The aim is a density of 14.893 g/cm³ for Ta5W2C7 (R-3m), within 0.010 g/cm³. The strain along [1-100] under uniaxial stress required is searched for with r2SCAN in the unnamed code. Calculations are available for -2, -1, 0, +1 and +2 % only.

At 0 %, the first run yields 14.761 g/cm³.

So far the value is too low. -1 % is tried next, since stretching a crystal usually lowers its density. It gives 14.828 g/cm³.

From the last two runs, a straight line suggests about -2.0 %. The closest setting available is -2 %, which yields 14.896 g/cm³.

The target is thus met within the tolerance after three runs.

All runs described above are listed below in the order in which they were made.

| strain (%) | density (g/cm³) |
|---|---|
| 0 | 14.761 |
| -1 | 14.828 |
| -2 | 14.896 |